Runs with HSE06@PBE in GPAW 26.7.0 are used to find the number of layers at which CdCl2 (R-3m) reaches an electron affinity of 3.823 eV. A deviation of up to 0.020 eV is accepted. Before these calculations, the structures had been relaxed with r2SCAN+D3(BJ). Calculations can be done for 1, 2, 3 and 5 layers and for no other setting.

At 5 layers, the first run yields 3.966 eV. The first run sat at the edge of the available settings. Its value came out too high. All remaining candidates lie on one side, and 2 layers is next. It yields 3.815 eV. The result lies within the tolerance. No further runs are needed.